For Ga4Te3Se (P3m1), we look for the share of Se replaced by S that brings the volume per atom to 28.7 Å³, within 0.1 Å³. The runs are done with PET-MAD-S 1.6+D3(BJ) in UPET. Runs can only be done at 0, 33.3, 66.7 and 100 %. Nothing in between is available.

We start at 33.3 % and obtain 28.5 Å³. The first value lies below the target. Which way to move is not yet known, so a second run follows at 66.7 %, with 28.2 Å³. From a linear estimate through the last two points, the target lies near 11 %. The closest available setting, 0 %, yields 28.8 Å³. The target of 28.7 Å³ is met within the tolerance, and the search finishes after three runs.